### Dependence of the density of Sr2TiSnO6 (Fm-3m) on pressure

The question addressed was at what pressure the density of Sr2TiSnO6 (Fm-3m) would be 5.914 g/cm³, with a tolerance of 0.020 g/cm³. It was answered by a series of PBEsol calculations in VASP. The calculations were restricted to 0, 5, 10 and 15 GPa, and no other settings were available.

The initial setting was 15 GPa, for which 6.210 g/cm³ was obtained.

The current value was too high, and because pressure raises the density, the search turned to the side this implied. At 10 GPa the result was 6.073 g/cm³.

From a linear estimate based on the last two runs, the target was expected at about 4.2 GPa. The next run, at 5 GPa, gave 5.925 g/cm³.

This met the target of 5.914 g/cm³ within the tolerance, and no further runs were made.